Step by step: setting the volume per atom of AuTe2I (Pmma) with the strain along [001] under uniaxial stress

Our goal is a volume per atom of 31.96 Å³ for AuTe2I (Pmma), within 0.01 Å³, and the setting we can change is the strain along [001] under uniaxial stress. We find it by running r2SCAN calculations in VASP 6.6.1. We cannot choose any setting we like here. The only ones we can run are 0, +0.5, +1 and +1.5 %.

To start, we run the calculation at 0 %. It gives 31.92 Å³. The value so far is too low. We know that stretching a crystal usually gives it more volume, so the next setting should lie on the side this points to. We try +1 %, which gives 32.01 Å³. A straight line through the last two runs reaches the target at about +0.44 %. The nearest setting available is +0.5 %, and it gives 31.96 Å³. Because this is within the tolerance, the search is finished after three runs.